For CdH6C2 (P2_1/c), I searched for the pressure that gives a volume per atom of 9.089 Å³, within 0.100 Å³. The runs used rVV10 in the unnamed plane-wave code. I can only run it at 0, 2, 4 and 6 GPa.

At 4 GPa, the first result is 8.428 Å³.

The current value is too low. The relevant fact here is that pressure lowers the volume per atom. Following it, the next setting is 0 GPa. That run gives 10.312 Å³.

A linear estimate through the last two runs points to about 2.6 GPa. 2 GPa is the nearest setting available, and it gives 9.069 Å³.

That result meets the target within the tolerance. No further runs are needed.